Question: at what biaxial strain in the (001) plane does the band gap of BaSrZrTiO6 (Pmm2) reach 2.32 eV, within 0.01 eV? I answered this with PBE calculations in SIESTA 5.4.2. Before these calculations, all crystal structures were relaxed with r2SCAN. There are no runs outside 0, +1.5, +3 and +4.5 %, so intermediate settings cannot be checked.

First run, at 0 %: 2.40 eV.

Too high at the extreme setting means the remaining settings are all on one side. The next run uses +1.5 % and returns 2.33 eV. That is close enough to 2.32 eV to be within the tolerance, so no further runs are needed.